### Selecting from crystals that contain oxygen by mean nearest-neighbour distance

The workflow calculates the mean nearest-neighbour distance of 12 crystals that contain oxygen, one at a time. It stops when a result lies within 0.02 Å of 2.17 Å. The calculations use SevenNet-0 in SevenNet 0.13.0.

The table below gives the known mean atomic mass of each candidate.

\begin{tabular}{lrr}
\hline
candidate & structure & mean atomic mass (u) \\
\hline
Zn4SiGeO8 & P3m1 & 35 \\
RuGePb2O6 & I4/m & 68 \\
Ca2GaAuO4 & P4/mmm & 51 \\
Cr2GaAuO4 & C2/m & 54 \\
CeTeO & half-Heusler & 95 \\
HfRuSn2O6 & C2/m & 61 \\
ZrRuPb2O6 & Fm-3m & 70 \\
K2PbO3 & Cmc2\_1 & 56 \\
Hf2TiGeO8 & Cm & 50 \\
NaLaSn2O6 & Imm2 & 50 \\
BaPbO3 & R3m & 79 \\
ScGa3O6 & R3 & 35 \\
\hline
\end{tabular}

Among crystals that contain oxygen, a higher mean atomic mass mostly goes with a larger mean nearest-neighbour distance. The search uses this to choose the next candidate. Cr2GaAuO4 is calculated first. It gives 2.03 Å. The result lies below the target. The search moves to a higher mean atomic mass. The next candidate is RuGePb2O6, with 68 u. It yields 2.08 Å. From the two latest results, a linear estimate puts the target at a mean atomic mass of 93 u. The next candidate is CeTeO, whose mean atomic mass is 95 u. The calculation gives 2.90 Å. Fitting a straight line to the last two results gives a mean atomic mass of about 71 u. Of the candidates left, ZrRuPb2O6 is closest, with 70 u. It yields 2.18 Å. This crystal meets the tolerance. The search among candidates is complete.